For PdPt3Si2Ge2 (Pm), the biaxial strain in the (010) plane giving a density of 12.006 g/cm³ within 0.010 g/cm³ is located with LDA calculations in VASP 6.6.1. Calculations can be carried out only at -0.75, 0, +0.75 and +1.5 %.

The calculation at 0 % yields 12.140 g/cm³. It is known that stretching a crystal usually lowers its density. With the current value too high, +0.75 % was therefore chosen next, and 12.070 g/cm³ was obtained.

A straight line through the last two runs reaches the target at about +1.44 %. The nearest available setting is +1.5 %, which gives 11.999 g/cm³. This result lies within the tolerance of the target value, so no further runs were made.

All runs described above are listed below in the order in which they were made.

```
strain (%)  density (g/cm³)
0                    12.140
0.75                 12.070
1.5                  11.999
```